For Al2InN3 (P3m1), the thickness of a film with (11-20) faces is sought at which the electron affinity equals 4.079 eV within a tolerance of 0.007 eV. The calculations are done with PBE in the unnamed code. A run may be performed at each of the settings 4.9, 6.5, 8.1 and 9.8 Å, but at no other setting.

Starting at 4.9 Å, the calculation gives 4.216 eV.

The first run, at the extreme setting, gave a value that was too high, which leaves only one direction open. The run at 6.5 Å comes next and yields 4.109 eV.

The result moved toward the target without reaching it, so 8.1 Å, further on, is tried next. The result is 4.104 eV.

Since the last step went the right way but fell short, the next run is at 9.8 Å. It yields 4.080 eV.

This lies within the tolerance of the target value, and no further runs are needed.